## Finding the right shear strain between [1-100] and [11-20] for a chosen mean nearest-neighbour distance in ZrHfO4 (P-3m1)

The goal is a mean nearest-neighbour distance of 2.086 Å for ZrHfO4 (P-3m1), give or take 0.002 Å. The question is what shear strain between [1-100] and [11-20] gets there. We use PBE+D3(BJ) calculations in VASP to find out. Runs were possible at a fixed set of settings only. These were 0, +2.25, +4.5 and +6.75 %.

At 0 %, the calculation gives 2.108 Å. With +2.25 %, the value is 2.097 Å. This setting comes next because the first run, at one end of the range, gave a value that was too high. Only one side was left to try. A linear estimate puts the target at roughly +4.5 %. We try +4.5 %, the nearest setting, and get 2.086 Å. This is close enough to the target of 2.086 Å. The search stops after three runs.